**Strain along [11-20] under uniaxial stress and the minimum direct gap of Pt2SnSe3S3 (P3m1)**

Search for the strain along [11-20] under uniaxial stress that brings the minimum direct gap of Pt2SnSe3S3 (P3m1) to 1.94 eV, within 0.01 eV. The values are calculated with PBE0@PBE in GPAW 26.7.0. The atomic positions and cells were relaxed with r2SCAN+D3(BJ) before this step. Only the following settings are available: -0.75, 0, +0.75 and +1.5 %.

A first calculation at 0 % yields 2.06 eV. The result exceeds the target. To find the direction, a second run is made at +0.75 %. Result: 2.00 eV. From the last two runs, a straight line puts the target at about +1.50 %. At +1.5 % the value is 1.94 eV. That meets the tolerance, and the search stops after three runs.